This section determines which share of Ru replaced by Al brings the longitudinal speed of sound of ScRu (CsCl type) to 6.30 km/s within 0.06 km/s, using r2SCAN in the unnamed code. Calculations are available only at 0, 25, 50 and 75 %.

The initial run is made at 0 % and gives 5.52 km/s. A value that is too low at the extreme setting of the range leaves only one direction open. The search continued with 50 % and obtained 6.30 km/s. The value falls within the tolerance, which ends the search after two runs.